**How we picked a crystal by its band gap from crystals that contain indium**

Here the task was to find, among 15 crystals that contain indium, a crystal with a band gap of 0.444 eV (tolerance 0.100 eV). We worked through them one by one with PBE calculations in VASP.

Here is the volume per atom for each candidate, as known from earlier calculations.

```
candidate            volume per atom (Å³)
AlInBi2 (P3m1)                     36.572
AlIn2AsN4 (Pm)                     14.638
LiInPCl (P-6m2)                    27.012
VInO3 (R3c)                        11.521
Sc2GaInN4 (P1)                     14.190
YInSi2O7 (C2)                      12.839
Sc2Al3GaIn2O12 (R3)                10.556
YAl2InN4 (P-42m)                   13.633
GaIn3Bi4 (P-43m)                   38.505
AlGaIn6Se8 (Amm2)                  29.366
In4BAs2N3 (R3m)                    18.936
ScAlGa2In2N6 (Cm)                  13.405
GaIn3P4 (P-43m)                    24.951
La3Sc2InN6 (P3m1)                  15.220
YSc2InN4 (P4mm)                    12.816
```

We relied on a trend from earlier results for crystals that contain indium: a larger volume per atom mostly came with a smaller band gap.

Our first calculation was for GaIn3Bi4 and gave a band gap of 0.000 eV. With the result below the target, we chose AlGaIn6Se8, which had a smaller volume per atom at 29.366 Å³, and got 0.506 eV. AlGaIn6Se8 came out at 0.506 eV, which met the target of 0.444 eV. It had taken two runs.